Among 9 crystals that contain germanium, a crystal with a minimum direct gap of 3.33 eV, within 0.10 eV, was sought. The minimum direct gap was calculated for one candidate at a time with PBEsol in Quantum ESPRESSO. The formation energy of each candidate, taken from earlier calculations, is listed below.

| candidate | structure | formation energy (eV/atom) |
|---|---|---|
| Ge4PbTe2Se3 | R3m | -0.22 |
| WGe3Pb3O12 | R3 | -1.64 |
| SrGeTeO6 | P312 | -1.85 |
| Rb2GePbO4 | C2 | -1.51 |
| Cs4HfGeCl12 | R-3m | -1.81 |
| Li2GeN2 | I4/mmm | -0.17 |
| Si9Ge | I-4 | 0.00 |
| GeSn2Te2Se | P3m1 | -0.26 |
| ZnAl2GeN4 | Pm | -0.86 |

Among crystals that contain germanium, a higher formation energy has mostly gone with a smaller minimum direct gap in earlier results, and the selection was made accordingly. Starting with Li2GeN2, the minimum direct gap comes out as 2.14 eV. Since the value falls short of the target, ZnAl2GeN4 was taken next because of its lower formation energy of -0.86 eV/atom. The result is 1.52 eV. Against the rule of thumb, ZnAl2GeN4 lies further from the target. Other factors than the formation energy evidently matter. The search continues. To raise the result, a candidate with a lower formation energy was selected: SrGeTeO6, with -1.85 eV/atom. It gives 3.35 eV. This crystal is the one sought, and the search ends after three runs.